We looked for the thickness of a film with (11-20) faces at which AlBP2 (P3m1) has a minimum direct gap of 1.14 eV, to within 0.03 eV, using PBEsol in VASP 6.6.1. Runs were only possible at 3.5, 7, 10.5 and 13.9 Å.

We started at 13.9 Å, which gave 0.68 eV. After the first run at the end of the range gave too low a value, the only settings left were on one side of it. We ran 10.5 Å next. The result was 0.93 eV. The last step went the right way but not far enough, so the next run was at 3.5 Å, further on. It gave 1.21 eV. The target was bracketed by 3.5 Å and 10.5 Å. We ran 7 Å next, between the two, and obtained 1.13 eV. This was within the tolerance, so the search ended after four runs.